We look among 12 crystals of three elements for one whose effective hole mass is 0.49 mₑ, to within 0.03 mₑ. Each candidate is calculated separately with rev-vdW-DF2 in Quantum ESPRESSO 7.5.

Earlier calculations give the band gap for each candidate, as follows.

| candidate | band gap (eV) |
|---|---|
| TiPt2S6 (P-31m) | 0.60 |
| MgSiF6 (P4/mmm) | 1.32 |
| GeSnS2 (Pma2) | 0.63 |
| ZrNCl (R-3m) | 1.74 |
| Sn3Se2S4 (C2/m) | 0.62 |
| W4SeS7 (P3m1) | 0.83 |
| ZrSeS (C2/m) | 0.49 |
| InB2N3 (P6_3/mcm) | 2.31 |
| Sn3Se2S4 (P3m1) | 0.70 |
| WMo3O8 (P-6m2) | 0.50 |
| GaBP2 (P-6m2) | 0.84 |
| ScSiTe3 (P-31m) | 0.48 |

In earlier results for crystals of three elements, band gap and effective hole mass mostly rise together: a larger band gap, a larger effective hole mass. That tells us where to look.

InB2N3 first. Its effective hole mass is 1.07 mₑ.

The result is above the target, so we move to a smaller band gap. ZrNCl has 1.74 eV and gives 0.94 mₑ.

Above target. Next is MgSiF6, with a smaller band gap of 1.32 eV. Result: 2.49 mₑ.

That is further off, although the band gap of MgSiF6 pointed the other way. So the band gap is only a guide. The search continues. Since that is too high, we pick a crystal with a smaller band gap, namely ScSiTe3 at 0.48 eV. It gives 0.28 mₑ.

A linear estimate puts the required band gap at about 0.56 eV. Among the remaining crystals TiPt2S6, at 0.60 eV, is nearest. Its result is 0.50 mₑ.

This is the crystal that was sought, with a value matching 0.49 mₑ.